This part of the data set asks at which share of Ti replaced by Hf the density of Ti3VO8 (C222) reaches 4.20 g/cm³, within 0.20 g/cm³. The answer comes from calculations with LDA in SIESTA 5.4.2. Within this data set, results can only be looked up at 0, 33.3, 66.7 and 100 %.

The first setting tried is 33.3 %, and the result is 5.46 g/cm³. The value is above the target, and a single run does not show the direction to take. A second run at 0 % gives 4.12 g/cm³.

With 4.12 g/cm³ at 0 %, the target of 4.20 g/cm³ is reached after two runs. An interpolation between the runs puts the setting for exactly 4.20 g/cm³ at about 2.0 %.